The effective electron mass of 9 crystals that contain bromine is to be calculated with PBEsol in PySCF, one candidate at a time, until one meets 0.094 mₑ within 0.020 mₑ. The table below gives the band gap of each candidate, taken from earlier calculations.

```
candidate                   band gap (eV)
CsCdBr3 (P6_3/mmc)                  2.761
CaBr2 (rutile)                      4.255
Cs2Au2Br3Cl3 (Fmm2)                 0.389
K2PtIBr3 (Amm2)                     1.117
CsSnBr3 (cubic perovskite)          0.387
CsSnBrCl2 (P4/mmm)                  0.332
Tl2BrCl (Fd-3m)                     1.857
K2PtI3Br (Amm2)                     1.006
K2PtI2Br2 (Cmmm)                    0.939
```

Previous results for crystals that contain bromine suggest that their effective electron mass mostly rises with the band gap, being larger where the band gap is larger. This relation guided which candidates were tried. Starting with CaBr2, the calculated effective electron mass is 0.317 mₑ. The value exceeds the target, so the next candidate has a smaller band gap. This is CsCdBr3, with 2.761 eV, and it gives 0.296 mₑ. To bring the result down, we choose a crystal with a smaller band gap, K2PtIBr3 at 1.117 eV, which gives 0.611 mₑ. With K2PtIBr3, the result moves away from the target despite the rule of thumb, so the band gap is not the only factor. The search goes on. Since the result lies above the target, we turn to a crystal with a smaller band gap, namely CsSnBrCl2 (0.332 eV), which yields 0.082 mₑ. That places it within the tolerance, and the search concludes after four runs.